Goal: a lattice parameter c of 6.888 Å for Zn2CdSnO4 (Imm2), within 0.040 Å, set by pressure. All runs are PBE+D3(BJ) calculations in VASP 6.6.1. The available settings are limited to 0, 2.5, 5 and 7.5 GPa. No other values can be run.

The search begins at 0 GPa, with a result of 7.805 Å. The current value is too high, and pressure usually shortens the lattice parameters. The search therefore moves to 2.5 GPa. The result there is 7.328 Å. The last two runs, joined by a straight line, meet the target at roughly 4.8 GPa. The next run is at 5 GPa: 7.022 Å. Continuing in the same direction to 7.5 GPa gives 6.801 Å. Look at 5 GPa and 7.5 GPa. No other setting lies between them. The target of 6.888 Å falls between their results. But both results miss the tolerance. So the search ends with 7.5 GPa as the closest, at 6.801 Å. Drawing a straight line between the two results gives about 6.5 GPa.